**Searching crystals that contain molybdenum for a target density**

Here we go through 13 crystals that contain molybdenum, calculating the density of one at a time with PBEsol in Quantum ESPRESSO 7.5, until one reaches 17.01 g/cm³ within 0.40 g/cm³. Below, each candidate is shown with its mean atomic mass, which is known beforehand.

```
candidate	structure	mean atomic mass (u)
WMoO6	P2_1/m	47
RhMo	P4/mmm	99
Ti2TaMoSi4	Pmm2	61
Na2MoSiO6	R-3	27
TaW4Mo3	Cmmm	151
TiMoS3	P2_1/m	48
WMo3	P4/mmm	118
CrMoC2	P6_3/mmc	43
WMoSO9	P2/m	38
NbWMo2	Heusler	117
TiNbMo2N4	Cm	49
AgMo3	Cu3Au type	99
W3Mo	Cmcm	162
```

The choice is guided by a trend seen in earlier results for crystals that contain molybdenum: a higher mean atomic mass mostly means a higher density. We start with Ti2TaMoSi4, which gives 6.85 g/cm³. That falls short. A crystal with a higher mean atomic mass is next, namely W3Mo at 162 u, giving 17.26 g/cm³. This crystal is the one we were looking for.